Finding the pressure that gives Sr2TiSnO6 (P4/mmm) a chosen lattice parameter a

We look for the pressure at which Sr2TiSnO6 (P4/mmm) has a lattice parameter a of 5.654 Å. A result within 0.004 Å of this counts as a match. All runs use LAK in VASP 6.6.1. The settings available to us are limited to 0, 2, 4 and 8 GPa, so the search has to stay within these values.

To start, we run the calculation at 0 GPa. It gives 5.673 Å.

The value so far is too high. We know that pressure usually shortens the lattice parameters, so the next setting should lie on the side this points to. We try 4 GPa, which gives 5.633 Å.

The last two runs define a straight line, and that line reaches the target near 1.9 GPa. The closest setting on offer is 2 GPa. It gives 5.652 Å.

That result lies within the tolerance, and we can stop here. The search took three runs.